### Search over biaxial strain in its plane for a target density of states near the Fermi level of TiSe2 (single layer)

To find the biaxial strain in its plane giving TiSe2 (single layer) a density of states near the Fermi level of 0.25 states/eV per atom (tolerance 0.01 states/eV per atom), a series of PW91 calculations was run in GPAW 26.7.0. Runs are limited to -1.2, 0, +1.2 and +2.4 %.

Run 1 at 0 % gives 0.27 states/eV per atom.
This is above the target. Since one run does not show which direction to take, a second run is made at -1.2 %. It gives 0.30 states/eV per atom.
A straight line through the last two runs reaches the target at about +0.8 %. The nearest available setting is +1.2 %, which gives 0.24 states/eV per atom.
This meets the target of 0.25 states/eV per atom within the tolerance, and the search stops here.